**A worked example: screening crystals of space group P4_122 that contain oxygen by lattice parameter c**

Which of these 10 crystals of space group P4_122 that contain oxygen has a lattice parameter c of 8.71 Å, to within 0.02 Å? To find out, we calculate the lattice parameter c for one candidate at a time, using PBE+U in VASP. The following table gives the mean atomic mass of each candidate. These values are known before the search begins.

| candidate | mean atomic mass (u) |
|---|---|
| MgNbCoO4 | 34.31 |
| HfMn2O4 | 50.34 |
| LiTaFeO4 | 43.96 |
| Ni2SeO4 | 37.19 |
| NaTaMnO4 | 46.12 |
| NbMnAgO4 | 45.67 |
| VZnAgO4 | 41.17 |
| ZnCoRhO4 | 41.60 |
| NaMnWO4 | 46.54 |
| LiVZnO4 | 26.75 |

Earlier results for crystals of space group P4_122 that contain oxygen show that those with a higher mean atomic mass mostly have a larger lattice parameter c as well. We can use this to guide our choice among the candidates.

We begin the search with HfMn2O4. The result is 8.95 Å.

To bring the value down, a crystal with a lower mean atomic mass is needed. LiTaFeO4, with a mean atomic mass of 43.96 u, gives 8.28 Å.

If we draw a straight line through the last two results, it reaches the target at a mean atomic mass of roughly 48.05 u. The closest remaining candidate is NaMnWO4 (46.54 u), which gives 8.80 Å.

A linear estimate from the last two results suggests a mean atomic mass of about 46.09 u. Among the crystals still left, NaTaMnO4 is nearest, at 46.12 u. Its result is 8.71 Å.

We can stop here: this crystal meets the target of 8.71 Å.